# In2CdSe4 (I-4): the share of Se replaced by S that gives a chosen density

Calculations with MACE-MPA-0+D3(BJ) in MACE are used to find the share of Se replaced by S that brings the density of In2CdSe4 (I-4) to 5.2 g/cm³, within 0.1 g/cm³. Calculations can be done at 0, 25, 50, 75 and 100 % and at no other setting.

The first value, obtained at 75 %, is 4.7 g/cm³. The value is too low. Since a single run does not show the direction, a second one follows at 50 % and gives 4.9 g/cm³. Since the last step fell short, the next run goes further, to 25 %, and gives 5.2 g/cm³. This is within the tolerance, and the search ends.